Using MACE with MACE-MPA-0, we calculate the defect formation energy of 12 germanium vacancies one by one until one comes to 5.776 eV, within 0.300 eV.

The table lists the outward shift of the neighbours for each candidate, taken from earlier calculations.

```
candidate	crystal structure	defect	mean outward shift of neighbours (Å)
Nb5Ge3B	P6_3/mcm	Ge vacancy, cell of 35 atoms	0.0
Ge5Sn	P3m1	Ge vacancy (site 3 of 5), cell of 23 atoms	-0.3
SiGe5	P6_3mc	Ge vacancy (site 5 of 5), cell of 47 atoms	-0.3
Zn2GeSnO6	R3	Ge vacancy, cell of 39 atoms	0.2
Si5Ge7	Cm	Ge vacancy (site 2 of 7), cell of 23 atoms	-0.2
Ge3N4	Fd-3m	Ge vacancy (4-fold site), cell of 27 atoms	0.1
Si3Ge3Sn	Imm2	Ge vacancy (site 3 of 6), cell of 27 atoms	-0.2
Si5Ge2	R3m	Ge vacancy (site 3 of 4), cell of 41 atoms	-0.3
SiGe3	P6_3mc	Ge vacancy (next to 1 Ge and 3 Si), cell of 31 atoms	-0.2
Ge3SnTe3Se	Pm	Ge vacancy (site 2 of 3), cell of 31 atoms	0.1
ZrHfGe2O8	I-4	Ge vacancy (site 1 of 2), cell of 23 atoms	0.2
Cr3Ge	Pm-3n	Ge vacancy, cell of 31 atoms	-0.1
```

Earlier results for germanium vacancies show that those with a larger outward shift of the neighbours mostly have a higher defect formation energy. This guides the choice of candidates.

The first candidate is the Ge vacancy in Ge5Sn, and its defect formation energy comes out as 1.706 eV.

To raise the value, the next candidate has a larger outward shift of the neighbours. This is the Ge vacancy in Nb5Ge3B at 0.0 Å, giving 2.894 eV.

This is too low, so the next candidate has a larger outward shift of the neighbours: the Ge vacancy in Zn2GeSnO6, with 0.2 Å. It gives 9.214 eV.

Too high. The next choice is the Ge vacancy in Ge3N4, whose outward shift of the neighbours of 0.1 Å is smaller, and its result is 5.667 eV.

This is within the tolerance, so this crystal is the one sought.